The question is which biaxial strain in the (010) plane brings the minimum direct gap of Ga3AlAs4 (Cm) to 0.349 eV, within 0.020 eV. Calculations with PBE+D3(BJ) in CP2K 2026.2 answer it. The geometries are LDA-relaxed. The available settings are -4.5, -3, -1.5 and 0 %. No others can be run.

The first run, at 0 %, gives 0.754 eV. The first setting lay at the edge of the range. The resulting value was too high. The search could only continue in one direction. It continued with -3 %. The value there is 0.550 eV. The last step helped but fell short. At -4.5 %, further along, the result is 0.356 eV. The result lies within the tolerance. No further runs are needed.